Which of 13 crystals that contain aluminium had a density of 3.780 g/cm³, within 0.100 g/cm³? To find out, we calculated the density of one candidate at a time, using PET-OMat-S in UPET. For every candidate, the mean atomic mass was known in advance. It is given in the table below.

| candidate | mean atomic mass (u) |
|---|---|
| ZrHfAlCu (F-43m) | 90 |
| Al5FeCu4 (C2/m) | 44 |
| Sc3Al2GaN6 (P3m1) | 29 |
| Al3GaSb3As (Amm2) | 74 |
| Zr4ZnAlC2 (P-6m2) | 60 |
| AlCo2Si (P2_1) | 43 |
| AlCdSbS (R3m) | 73 |
| Al3Cu (P4/mmm) | 36 |
| YAlGaInO6 (R3) | 40 |
| YScAl2N4 (P2/m) | 30 |
| La2MnAlSe6 (Fm-3m) | 83 |
| Al2CuAg (R3m) | 56 |
| Al7Ag (R-3m) | 37 |

Our choice was guided by earlier results for crystals that contain aluminium. In those, a higher mean atomic mass had mostly come with a higher density. As the first candidate we took Al3GaSb3As. The result was 4.288 g/cm³. We were above the target. Following the rule of thumb, we tried Zr4ZnAlC2, whose mean atomic mass of 60 u is lower. The result was 5.773 g/cm³. The result for Zr4ZnAlC2 moved away from the target, against the rule of thumb. So the mean atomic mass was not all that mattered. We continued the search. Since the value was too high, the next candidate needed a lower mean atomic mass. We took Sc3Al2GaN6 (29 u), which gave 3.707 g/cm³. Since this matched the target of 3.780 g/cm³ closely enough, we had found the crystal we wanted.